The aim is to find, among 11 crystals of space group Im-3m, one with a degree of spin polarisation near the Fermi level of 14.2 %, within 2.0 %. Candidates are calculated one after another with PBEsol in GPAW.

The volume per atom of each candidate is known from earlier calculations:

| candidate | volume per atom (Å³) |
|---|---|
| Fe7W | 11.6 |
| Ti3Fe5 | 12.0 |
| Ti3Co5 | 11.9 |
| Al5Co3 | 12.3 |
| Co3Cu5 | 11.1 |
| Co7Ru | 11.2 |
| Ti3Ru5 | 14.0 |
| Ti3AlCo4 | 12.4 |
| Fe7Ru | 11.5 |
| FeMo7 | 14.8 |
| Ni7Ru | 11.0 |

Among crystals of space group Im-3m, a larger volume per atom mostly goes with a lower degree of spin polarisation near the Fermi level, according to earlier results. The search uses this as a guide.

The first candidate is Ti3AlCo4. Its degree of spin polarisation near the Fermi level comes out as 25.9 %.

That is too high, so the next candidate has a larger volume per atom: Ti3Ru5, with 14.0 Å³. It gives 15.3 %.

The result meets the target value 14.2 %. This crystal is the one sought, found after two runs.